**A target minimum direct gap among crystals that contain sodium**

Among 8 crystals that contain sodium, the aim is to find one whose minimum direct gap equals 5.55 eV to within 0.10 eV. Candidates are calculated one after another with HSE06@PBE in GPAW 26.7.0. The crystal structures used in these calculations had previously been relaxed with PBEsol. The following table gives the known mean atomic mass of every candidate.

```
candidate           mean atomic mass (u)
Cs2NaAlCl6 (Fm-3m)                    53
NaC (I4_1/acd)                        18
NaLaS2 (R-3m)                         57
BaNaBi (P-62m)                       123
Na2SeO4 (Cmcm)                        27
Na2SO4 (Cmcm)                         20
Na3CaLuSe4 (P-43m)                    67
NaAg2PS4 (I-42m)                      50
```

Among crystals that contain sodium, a higher mean atomic mass mostly goes with a smaller value of minimum direct gap, according to earlier results. The search makes use of this.

The first candidate is NaLaS2, with a minimum direct gap of 4.01 eV. This result is too low, so the next candidate has a lower mean atomic mass: Na2SeO4, with 27 u. It gives 5.49 eV. This is the crystal that was looked for, and the search ends.